**Search for a target elastic constant C33 among crystals of four elements**

Aim: find which of 8 crystals of four elements reaches an elastic constant C33 of 88 GPa, give or take 10 GPa. Method MACE-MPA-0+D3(BJ), program MACE, one crystal at a time.

Earlier calculations give the following volume per atom for the candidates:

| candidate | volume per atom (Å³) |
|---|---|
| SbAsTe2Se (R3m) | 27.8 |
| Li2TaAsO6 (R-3) | 9.8 |
| GaInCdSe4 (I-4) | 27.0 |
| Zr4BiSb3O14 (R-3m) | 13.8 |
| La2ZnSiO6 (P4/mmm) | 11.3 |
| LaLuAl2O6 (P-3m1) | 12.2 |
| KGdTeSe (R3m) | 31.8 |
| K2SrH2Br2 (P4/mmm) | 31.5 |

Earlier results for crystals of four elements show that those with a larger volume per atom mostly have a lower elastic constant C33. I use this to choose the next candidate.

I start with Li2TaAsO6: 290 GPa. Too high, so next a crystal with a larger volume per atom: SbAsTe2Se, at 27.8 Å³. It gives 18 GPa. That is below the target. I move to a smaller volume per atom and take GaInCdSe4 (27.0 Å³), which gives 52 GPa. Too low. I switch to a smaller volume per atom, choosing Zr4BiSb3O14 at 13.8 Å³: 262 GPa. Stopping the search. The rule I followed, together with the results so far, points to a volume per atom between 13.8 Å³ and 27.0 Å³ for the crystal I am after. I have no untried candidate in that window. Of everything I computed, GaInCdSe4 came closest, at 52 GPa.